Which biaxial strain in its plane gives ZrHfSe2S2 (single layer) an ionisation energy of 6.483 eV, to within 0.010 eV? This is determined by calculations with HSE06@PBE in GPAW. Structure relaxation was done separately, with PBE, before these calculations. The available settings are -1, 0, +1 and +2 %, and runs at any other setting are not possible.

A first calculation at 0 % yields 6.310 eV. The value is too low, and a single point gives no direction. A second run at +1 % gives 6.402 eV. A straight line through the last two runs reaches the target at about +1.9 %. The nearest available setting is +2 %, which gives 6.487 eV. This is within the tolerance, and the search ends after three runs.